Task: find the pressure at which the volume per atom of W (bcc) reaches 15.29 Å³ within 0.02 Å³, using PBEsol calculations in Quantum ESPRESSO. Only the settings 0, 2, 4 and 8 GPa are available for runs.

The first run, at 2 GPa, gives 15.57 Å³. Because pressure lowers the volume per atom, a value that is too high calls for 4 GPa. Result: 15.48 Å³. The last two runs, joined by a straight line, point to about 8.2 GPa. At 8 GPa, the closest available, the result is 15.30 Å³. The target of 15.29 Å³ is met within the tolerance, and the search stops here.